Matching a required minimum direct gap within a set of crystals that contain nitrogen

Candidates: 12 crystals that contain nitrogen. Wanted: a minimum direct gap of 0.692 eV, allowing 0.100 eV. Each is calculated in turn with r2SCAN in VASP. All crystal structures had first been relaxed with PBEsol. Each candidate's mean atomic mass, known beforehand, is listed below.

```json
[
  {"candidate": "Al3InAs3N", "structure": "Cm", "mean atomic mass (u)": 54.3},
  {"candidate": "Al2InSbN4", "structure": "Pm", "mean atomic mass (u)": 43.3},
  {"candidate": "SiGe5N8", "structure": "R-3m", "mean atomic mass (u)": 35.9},
  {"candidate": "YGa2N3", "structure": "Cm", "mean atomic mass (u)": 45.1},
  {"candidate": "Lu2AsN", "structure": "P3m1", "mean atomic mass (u)": 109.7},
  {"candidate": "Y2Al3BN6", "structure": "Cm", "mean atomic mass (u)": 29.5},
  {"candidate": "AlIn5N6", "structure": "P31m", "mean atomic mass (u)": 57.1},
  {"candidate": "CsCSN", "structure": "Pnma", "mean atomic mass (u)": 47.7},
  {"candidate": "SiGeN2O", "structure": "Cc", "mean atomic mass (u)": 28.9},
  {"candidate": "ZrHfW2N4O4", "structure": "Cm", "mean atomic mass (u)": 63.1},
  {"candidate": "BN", "structure": "zinc blende", "mean atomic mass (u)": 12.4},
  {"candidate": "Mg3NCl3", "structure": "Pm-3m", "mean atomic mass (u)": 27.6}
]
```

For crystals that contain nitrogen, a higher mean atomic mass has mostly gone with a smaller minimum direct gap in earlier results. This guides the choice here.

Began with Mg3NCl3 and got 3.158 eV. That is above the target. Moved to a higher mean atomic mass with Al3InAs3N, at 54.3 u. Result: 0.940 eV. Linear estimate from the last two results: target near a mean atomic mass of 57.3 u. Closest remaining candidate is AlIn5N6 (57.1 u). Result: 0.643 eV. Match found: this is the crystal that was looked for. Search closed.